**Screening crystals of space group P-6m2 for a target effective electron mass**

Target: an effective electron mass of 0.39 mₑ, within 0.03 mₑ. Candidates: 13 crystals of space group P-6m2. Method: LDA in CP2K 2026.2, one candidate at a time.

Below is the band gap for each candidate. These values come from earlier calculations.

| candidate | band gap (eV) |
|---|---|
| BN | 4.241 |
| B4AsN3 | 0.368 |
| Ca2IBr3 | 3.156 |
| SiGe | 0.330 |
| B6PN5 | 0.552 |
| AlSe | 1.098 |
| GeSiC2 | 1.382 |
| AlB3P2N2 | 0.556 |
| Al6PN5 | 1.391 |
| GaInS2 | 0.937 |
| GaInSe2 | 0.405 |
| Y2ScAlO6 | 3.071 |
| KCdHCO3 | 1.226 |

The choice follows a trend seen in earlier results for crystals of space group P-6m2. When the band gap is larger, the effective electron mass is mostly larger too. First we calculate BN. The effective electron mass is 0.80 mₑ. This is too high. So a crystal with a smaller band gap is next: Y2ScAlO6, with 3.071 eV. It gives 0.85 mₑ. The result for Y2ScAlO6 does not follow the rule of thumb. So band gap does not explain everything. The search continues. Since the result is too high, the next candidate has a smaller band gap: GeSiC2, at 1.382 eV, giving 0.40 mₑ. This crystal meets the target of 0.39 mₑ. The search ends here.